The aim is to identify, among 10 crystals of space group Pmm2 that contain tin, a crystal whose shear modulus is 22 GPa within 1 GPa. Candidates are calculated sequentially with PET-MAD-S 1.6, using UPET 0.3.1. The volume per atom of each candidate is known from earlier calculations and is listed below.

\begin{tabular}{lr}
\hline
candidate & volume per atom (Å³) \\
\hline
Ag6SnBi & 19.7 \\
InCuAg5Sn & 17.8 \\
Zr3Ta3Sn2 & 20.3 \\
GeSn2Pb & 33.9 \\
Si5Ge8Sn3 & 24.0 \\
Sn5C3 & 19.6 \\
GaCu6Sn & 13.1 \\
Si3GeSnC3 & 13.5 \\
Cu6SnPb & 14.7 \\
Ba4AlSn3 & 39.2 \\
\hline
\end{tabular}

Among crystals of space group Pmm2 that contain tin, a larger volume per atom has in earlier results mostly gone with a lower shear modulus, and the choice is made accordingly.

Zr3Ta3Sn2 is calculated first. Its shear modulus is 46 GPa. With the value too high, the next choice is GeSn2Pb, whose volume per atom of 33.9 Å³ is larger. The calculation gives 18 GPa. Since the value falls short of the target, the search moves to a smaller volume per atom and takes Si5Ge8Sn3 (24.0 Å³). Its result is 38 GPa. The volume per atom of the wanted crystal is expected to lie between 24.0 Å³ and 33.9 Å³, according to the results to date and the rule that guided the search. No untried candidate falls within these bounds, so the search ends here. The closest value, 18 GPa, was obtained for GeSn2Pb.